Goal: pick, from 11 films with (111) faces, a crystal with a surface energy of 1.395 J/m² within 0.050 J/m². The surface energy comes from PBEsol runs in VASP 6.6.1, one candidate at a time. Earlier calculations supply the mean nearest-neighbour distance for every candidate. The table collects these values.

| candidate | crystal structure | film | mean nearest-neighbour distance (Å) |
|---|---|---|---|
| LuGa3(111) | Cu3Au type | 4.8 Å | 2.6684 |
| NiSi2(111) | fluorite | 18.7 Å | 2.3181 |
| In(111) | bcc | 6.4 Å | 3.1517 |
| Al2Au(111) | antifluorite | 10.4 Å | 2.5784 |
| MgZr3(111) | Cu3Au type | 5.1 Å | 2.9291 |
| NiCu3(111) | Cu3Au type | 4.1 Å | 2.4205 |
| Mg3Bi(111) | Cu3Au type | 13.2 Å | 3.1826 |
| Cu(111) | fcc | 12.4 Å | 2.5124 |
| LiZn(111) | Fd-3m | 3.5 Å | 2.5487 |
| HfAl3(111) | Cu3Au type | 16.4 Å | 2.8252 |
| FePd3(111) | Cu3Au type | 6.6 Å | 2.6456 |

Earlier results for films with (111) faces show that a larger mean nearest-neighbour distance mostly goes with a lower surface energy. This guides the choice of the next candidate.

1. First, Al2Au(111) yields 1.218 J/m².
2. The value undershoots, so we select Cu(111), whose mean nearest-neighbour distance of 2.5124 Å is smaller. This gives 1.591 J/m².
3. The linear estimate from the last two results points to a mean nearest-neighbour distance near 2.5471 Å. We take LiZn(111) (2.5487 Å), the nearest of those left, and get 1.383 J/m².

This crystal meets the target of 1.395 J/m², so the search ends after three runs.